This section searches 10 films with (10-10) faces for an electron affinity of 0.94 eV within 0.04 eV. Each candidate is calculated in turn with PBE in GPAW.

For each candidate, the band gap is already known from earlier calculations:

| candidate | crystal structure | film | band gap (eV) |
|---|---|---|---|
| Ge(10-10) | R-3 | 9.4 Å, H-capped | 0.325 |
| TiSiC2(10-10) | P6_3mc | 5.6 Å | 1.015 |
| AlAs(10-10) | wurtzite | 10.5 Å | 1.563 |
| ZnHgSe2(10-10) | P6_3mc | 11.0 Å | 0.567 |
| Al6As5P(10-10) | P31m | 6.0 Å | 1.036 |
| SiSn(10-10) | wurtzite | 11.1 Å, H-capped | 0.850 |
| AlP(10-10) | wurtzite | 10.0 Å | 1.850 |
| C(10-10) | P6_3/mmc | 17.4 Å, H-capped | 1.900 |
| GaN(10-10) | wurtzite | 5.6 Å | 1.874 |
| SiGe3(10-10) | P6_3mc | 7.0 Å, H-capped | 1.028 |

Earlier results establish a rule that holds for films with (10-10) faces: as the band gap rises, the electron affinity mostly falls. This rule steers the search.

We begin with ZnHgSe2(10-10), which gives 4.78 eV.

We continue with C(10-10), whose band gap is larger at 1.900 eV, because the last result is too high. This yields 0.92 eV.

With this value within the tolerance, the search has found its crystal after two runs.